**Locating the share of Sc replaced by Y at which Sc5InN6 (C2/m) reaches a target formation energy**

The question is which share of Sc replaced by Y brings the formation energy of Sc5InN6 (C2/m) to -1.4317 eV/atom, within 0.0070 eV/atom. Calculations with PBE in VASP answer it. The available settings are limited to 0, 40, 60, 80 and 100 %.

At 100 % the result is -1.3883 eV/atom. Run one sat at the edge of the available settings and came out too high. With one side left to search, 80 % is next. Result: -1.3904 eV/atom. The value moved toward the target without reaching it, so the next run goes further, to 60 %. It gives -1.4027 eV/atom. By a linear estimate the target lies at about 13 %. The next run is at the nearest available setting, 0 %: -1.5215 eV/atom. The last two runs, joined by a straight line, put the target near 45 %. The run at 40 %, the closest setting available, gives -1.4318 eV/atom. This is within tolerance. The search ends.